The question is which of 13 crystals of space group Pmmn reaches a longitudinal speed of sound of 4.260 km/s, within 0.100 km/s. I compute the candidates one by one with PBEsol in VASP. From earlier calculations, I already have the mean nearest-neighbour distance for every candidate:

| candidate | mean nearest-neighbour distance (Å) |
|---|---|
| Na4SeS | 2.832 |
| RuC2 | 1.687 |
| MgPbS2 | 2.657 |
| ZrHfN2 | 2.249 |
| AlCu | 2.490 |
| ScInN2 | 2.240 |
| PtRu5 | 2.617 |
| MgCdO2 | 2.146 |
| Zr2CN | 2.292 |
| CoCu | 2.421 |
| Pb2SeS | 2.966 |
| CuIr | 2.578 |
| Ru3Sb | 2.673 |

In earlier results for crystals of space group Pmmn, the longitudinal speed of sound mostly falls as the mean nearest-neighbour distance rises, so a larger mean nearest-neighbour distance points to a lower longitudinal speed of sound. I picked candidates on that basis.

1. ScInN2 comes first, and its longitudinal speed of sound is 7.269 km/s.
2. Too high, so next comes Na4SeS with a larger mean nearest-neighbour distance of 2.832 Å, giving 4.657 km/s.
3. A straight line through the last two results puts the target at a mean nearest-neighbour distance of about 2.922 Å. Of the remaining candidates, Pb2SeS comes nearest (2.966 Å), and it gives 3.492 km/s.

The search ends here with no match. Judging by what I have computed and by the rule I followed, the mean nearest-neighbour distance should lie between 2.832 Å and 2.966 Å. Among the candidates I have not yet tried, none lies there. Of all the crystals I did compute, Na4SeS came closest, with 4.657 km/s.